Among 10 crystals of space group P3m1 that contain arsenic, a crystal with a minimum direct gap of 1.03 eV is sought, with a tolerance of 0.05 eV. Each candidate is calculated in turn, using r2SCAN+rVV10 in VASP 6.6.1. The crystal structures had been relaxed with PBEsol before these calculations. For all candidates, the mean atomic mass is known in advance. It is listed in the following table.

```
candidate	mean atomic mass (u)
AlInAsP	62
GaAlAs2	62
AlIn2As3	80
Al3SbAsP	51
AlGaInAs3	73
In3As2P	88
AlGa5As6	69
In4AsP3	78
AlGa2AsP2	51
AlIn2AsP2	66
```

For crystals of space group P3m1 that contain arsenic, earlier results link mean atomic mass and minimum direct gap. Those with a higher mean atomic mass mostly have a smaller minimum direct gap. This relation guides the choice.

The first candidate, AlIn2As3, gives 0.73 eV. A result that is too low calls for a lower mean atomic mass. The candidate AlGa5As6 has 69 u. It yields 1.03 eV. This crystal is therefore the one that was sought.